Which of 9 crystals of space group Immm had a longitudinal speed of sound of 5.763 km/s, within 0.200 km/s? The longitudinal speed of sound was calculated for one candidate at a time with PET-OMat-S in UPET 0.3.1. Below are the candidates together with their volume per atom, as found in earlier calculations.

| candidate | volume per atom (Å³) |
|---|---|
| Pb5SeS4 | 27.67 |
| ZrTi2N3 | 10.55 |
| NiCuAg2Sn2 | 18.32 |
| Ni4PdSi10 | 13.91 |
| ScZr2N3 | 11.91 |
| Li3NiC4 | 10.12 |
| Y2ScN3 | 13.69 |
| Sc3Al2N5 | 10.35 |
| HfTi2N3 | 10.40 |

This rule held for crystals of space group Immm in earlier results: those with a larger volume per atom mostly had a lower longitudinal speed of sound. It shaped the order of the search. First came NiCuAg2Sn2, and its longitudinal speed of sound turned out to be 3.419 km/s. That was too low, so the next candidate had a smaller volume per atom: ScZr2N3, with 11.91 Å³. It gave 8.216 km/s. A straight line through the last two results put the target at a volume per atom of about 15.19 Å³. Of the remaining candidates, Ni4PdSi10 came nearest, with 13.91 Å³, and it gave 6.151 km/s. The search ended without a match. Judging by the results so far and the rule that had guided the search, the crystal we wanted should have had a volume per atom between 13.91 Å³ and 18.32 Å³, yet none of the untried candidates fell in that range. The closest result, after three runs, was that of Ni4PdSi10, at 6.151 km/s.